A survey of crystals that contain yttrium in pursuit of a target mean nearest-neighbour distance

One at a time, 16 crystals that contain yttrium are examined with SevenNet-0 in SevenNet to find a crystal whose mean nearest-neighbour distance comes to 2.0126 Å, within 0.0500 Å.

For each candidate, the mean atomic mass is available in advance, as shown here.

```
candidate      structure  mean atomic mass (u)
LiY3TeSeS3           P-6                  64.0
YPb3          Cu3Au type                 177.6
YPtSb       half-Heusler                 135.2
YNbO4               P2_1                  41.0
YTaGe2O8             I-4                  45.3
Y2BiO2            I4/mmm                  83.8
YCu3S3               R-3                  53.7
LaYSc2O6          P4/mmm                  41.4
YScAl3N5              Cm                  28.5
YSn3               Fm-3m                 111.3
KYZr2O6             Amm2                  40.6
YMgAuPb            F-43m                 129.3
YSi            CsCl type                  58.5
Y2TeSe2            I-4m2                  92.7
Ba2YBiO6          P4/mmm                  66.9
YScN2               C2/m                  40.5
```

Previous results for crystals that contain yttrium reveal that the mean atomic mass and the mean nearest-neighbour distance tend to rise together, those with a higher mean atomic mass mostly having a larger mean nearest-neighbour distance. This helps to narrow the search.

1. The first candidate is YScN2, whose mean nearest-neighbour distance comes out as 2.3096 Å.
2. With the value above the target, YScAl3N5 is chosen for its lower mean atomic mass of 28.5 u. Its result is 2.0103 Å.

This crystal fulfils the requirement, and no further candidates need to be examined.